I wanted to find out which of 9 crystals that contain nitrogen had a density of 8.35 g/cm³, within 0.20 g/cm³. The candidates were calculated one at a time with PBEsol in VASP.

The known mean atomic mass of the candidates is listed in the next table.

```
candidate	mean atomic mass (u)
Ti2W3CN4 (P3m1)	71.53
NbMo2N3 (P-6)	54.47
ZrHfNb4N6 (C2/m)	60.45
YScN2 (P2/m)	40.47
TaNb2N3 (P2_1/m)	68.13
ZrHfGeN (R3m)	89.09
CaNbNO2 (P4mm)	35.80
NbCrN2 (R-3m)	43.23
AlB6As3N4 (Cm)	26.62
```

Since earlier results for crystals that contain nitrogen mostly paired a higher mean atomic mass with a higher density, this was used to decide which candidate to try.

I started with AlB6As3N4, which gave 4.71 g/cm³. Because the result was too low, the search turned to a higher mean atomic mass. ZrHfNb4N6, with a mean atomic mass of 60.45 u, gave 9.22 g/cm³. A linear estimate from the last two results placed the target at a mean atomic mass of about 53.92 u. The nearest candidate left was NbMo2N3 (54.47 u), which gave 8.36 g/cm³. The result was within the tolerance, so this crystal was the one looked for.